**Choice of pressure for a required minimum optical phonon frequency in ScAl2 (cubic Laves)**

The minimum optical phonon frequency of ScAl2 (cubic Laves) depends on the pressure. Target: 168.74 cm⁻¹, tolerance 0.50 cm⁻¹. Each run is a PBE calculation in SIESTA. The calculations cover 0, 2.5, 5 and 10 GPa. No other settings are available.

At 0 GPa, the first calculation gives 159.15 cm⁻¹. Too low on the first run, which used an end setting. The remaining settings all lie on one side. Next: 5 GPa. Result: 163.67 cm⁻¹. The last two points, joined by a straight line, hit the target near 10.6 GPa. Next run: 10 GPa. Result: 168.48 cm⁻¹. The target was 168.74 cm⁻¹. This result is within the tolerance, so the search stops.